Which of 15 crystals of space group P1 has a band gap of 3.663 eV, within 0.100 eV? The band gap is calculated with HSE06@PBE in GPAW 26.7.0, one candidate at a time. Prior to these calculations, all structures had been relaxed with PBEsol. Already available for all candidates is the mean atomic mass:

```
candidate    mean atomic mass (u)
Ta3NbN4O4                   62.98
MgZn2SnO4                   42.22
ZrHf2Si3N8                  46.04
TaNb3N4O4                   48.31
ZnBe2Cd3S6                  51.08
Na6AsPSe4S4                 43.00
ZrSiGeSnO8                  36.55
Nb4As3PO16                  36.81
GeSnBi2Te5                 138.59
ZrHf2Ge3N8                  55.58
Al3Ga2InN6                  34.94
Al5Ga3C2O8                  27.56
MgHgSi2S5O                  45.74
ZrHf2Sn3N8                  65.46
SnSeS                       76.58
```

Among crystals of space group P1, earlier results indicate that a higher mean atomic mass mostly goes with a smaller band gap. The choice of candidates was guided by this.

The first candidate is SnSeS. Its band gap comes out as 2.218 eV.

This is too low, so a crystal with a lower mean atomic mass is taken next: MgHgSi2S5O, with 45.74 u. It gives 1.692 eV.

MgHgSi2S5O does not follow the rule of thumb: its result moved away from the target. Factors besides the mean atomic mass matter. Search continued. To raise the value, Al5Ga3C2O8 is calculated (mean atomic mass 27.56 u, lower): 4.779 eV.

The target corresponds, by a straight line through the two latest results, to a mean atomic mass of about 34.13 u. Al3Ga2InN6 is closest at 34.94 u. It gives 3.603 eV.

This result meets the target of 3.663 eV, so the crystal sought has been found, after four runs.